For Ag (fcc), we search for the share of Ag replaced by Au that gives a density of 14.663 g/cm³ within 0.400 g/cm³. The runs use r2SCAN+rVV10 in the unnamed plane-wave code. Calculations are available only at 0, 25, 50, 75 and 100 %.

We start at 25 %. This gives 12.747 g/cm³.

The result is too low. To find the direction, we run at 50 % and obtain 14.885 g/cm³. It matches the target of 14.663 g/cm³ within the tolerance. No further runs are needed.